# Tuning the minimum optical phonon frequency of MgB2 (P6/mmm) by biaxial strain in the (11-20) plane

The goal is a minimum optical phonon frequency of 335 cm⁻¹ for MgB2 (P6/mmm), within 1 cm⁻¹. We vary the biaxial strain in the (11-20) plane and calculate with PET-OMat-S in UPET. Calculations are available only at -2.4, -1.6, -0.8 and 0 %.

We start at 0 %. This gives 325 cm⁻¹. The search began at an end of the available settings. That result falls short of the target. The next candidate is -0.8 %, on the only side left. It yields 329 cm⁻¹.

The change was in the right direction but too small. We go further, to -1.6 %, and obtain 335 cm⁻¹. The result lies within the tolerance. The search ends after three runs.

A full list of the runs, in order, is given below.

```
strain (%)  min. optical phonon at Γ (cm⁻¹)
0                                       325
-0.8                                    329
-1.6                                    335
```